## Picking one of the crystals of four elements by its Debye temperature

Among 14 crystals of four elements, we looked for one with a Debye temperature of 458 K, within 10 K. The Debye temperature was calculated with BEEF-vdW in VASP 6.6.1, candidate by candidate.

Each candidate had a mean nearest-neighbour distance from previous calculations. These values are listed below.

```
candidate            mean nearest-neighbour distance (Å)
Al4Co2AgRu (I4/mmm)                                 2.51
Sr2Sb2S3O2 (C2/m)                                   2.36
AgHgSCl (Pmma)                                      2.55
AlGaIn2Sb4 (P-4m2)                                  2.77
InTlAg2S4 (I-4)                                     2.55
InCuSeS (Pm)                                        2.42
NbAlPb2O6 (Fm-3m)                                   2.13
Al2CuAgTe4 (I-4)                                    2.68
MgSnPbTe3 (P3m1)                                    3.15
TiZn2GeO6 (R3)                                      1.92
Mg2AlAgSe4 (I-42m)                                  2.50
Ti4Pd3PtGe4 (P-43m)                                 2.59
MgSn3C4N8 (R-3m)                                    1.54
CaBiAsO6 (P312)                                     1.98
```

Earlier results for crystals of four elements showed a pattern. Those with a larger mean nearest-neighbour distance mostly had a lower Debye temperature. This guided the choice.

The first candidate was Mg2AlAgSe4. Its Debye temperature came out as 232 K. The result was below the target. We chose TiZn2GeO6, whose mean nearest-neighbour distance was smaller at 1.92 Å. It gave 590 K. The linear estimate gave a mean nearest-neighbour distance of about 2.13 Å. NbAlPb2O6, at 2.13 Å, was the nearest candidate left. Its result was 460 K. This was the one. It met the target of 458 K, and the search ended after three runs.